At what strain along [110] under uniaxial stress does the phonon-limited hole mobility at 300 K across the stress of ZrPtGe (half-Heusler) reach 219 cm²/(V s), to within 3 cm²/(V s)? We answer this with PBEsol calculations in Quantum ESPRESSO 7.5. The mobility also draws on other calculations: HSE06 bands from VASP, and GGA electron–phonon couplings from Quantum ESPRESSO. Calculations are available only at -3, -2, -1 and 0 %, so the answer has to be one of these settings.

The search opens with a run at 0 %, which gives 179 cm²/(V s). Too low at the outermost setting: the remaining candidates all lie on one side. Moving to -2 %, we obtain 218 cm²/(V s). We stop here, since 218 cm²/(V s) at -2 % lies within the tolerance. This took two runs.